## The strain normal to the plane of LuGaAsP (Pmm2) as a function of biaxial strain in the (010) plane

At which biaxial strain in the (010) plane does the strain normal to the plane of LuGaAsP (Pmm2) come to -0.755 %, within 0.100 %? We answer this with PET-OMat-S calculations in UPET. Runs are available at -1.6, -0.8, +0.8 and +1.6 % and at no other setting.

We start at +1.6 % and obtain -1.377 %.

It is known that a crystal that is stretched in a plane usually gets thinner across it. As the present result is too low, the search continues with -0.8 % and finds 0.570 %.

A straight line through the last two runs reaches the target at about +0.83 %. The nearest available setting, +0.8 %, gives -0.778 %.

With this the search reaches -0.755 % within the tolerance and stops.

The following table records all runs of this study in the sequence in which we perform them.

| strain (%) | normal strain (%) |
|---|---|
| 1.6 | -1.377 |
| -0.8 | 0.570 |
| 0.8 | -0.778 |